This memo sets out a search for the biaxial strain in the (0001) plane giving K3Sb (P6_3/mmc) a mean nearest-neighbour distance of 3.582 Å within 0.002 Å, using SevenNet-l3i5 calculations in SevenNet 0.13.0. Runs are limited to -1, 0, +1 and +2 %, and no intermediate settings are available.

The first run, at 0 %, gives 3.564 Å. The value so far is too low. Since stretching a crystal usually moves its atoms apart, the next setting is +2 %, on the side this indicates. It gives 3.594 Å. The last two runs, joined by a straight line, point to about +1.2 %. The run at +1 %, the nearest available, gives 3.581 Å. That lies within tolerance, and no further runs are needed.